This entry tracks a search for the strain along [0001] under uniaxial stress that brings the volume per atom of RbBe2BO3F2 (R32) to 12.52 Å³, within 0.02 Å³, using PET-OMAD-S calculations in UPET. Calculations are available only at the following settings: -3, -2, -1 and 0 %.

Starting from −3 %, the first result is 12.32 Å³.

The value so far is too low. Since stretching a crystal usually gives it more volume, the next setting to try is −2 %, which gives 12.42 Å³.

A straight line through the last two runs reaches the target at about −1.0 %. The nearest available setting is −1 %, which gives 12.53 Å³.

This is within the tolerance of the target, so the search stops here after three runs.

The table below lists every run described above, in the order in which they were made.

| strain (%) | volume per atom (Å³) |
|---|---|
| −3 | 12.32 |
| −2 | 12.42 |
| −1 | 12.53 |